Calculations with UPET 0.3.1, using PET-MAD-S 1.6, are employed to determine the pressure at which the maximum zone-centre phonon frequency without LO shift of Hf2S (P6_3/mmc) equals 363 cm⁻¹ to within 2 cm⁻¹. Calculations are, however, available only at 0, 4, 8 and 12 GPa, so the answer must be drawn from these settings alone.

Starting at 4 GPa, one obtains 327 cm⁻¹. To learn how the value responds, a second calculation is carried out at 12 GPa, the first having come out too low. It yields 362 cm⁻¹. This falls within the tolerance, and the search concludes after two runs.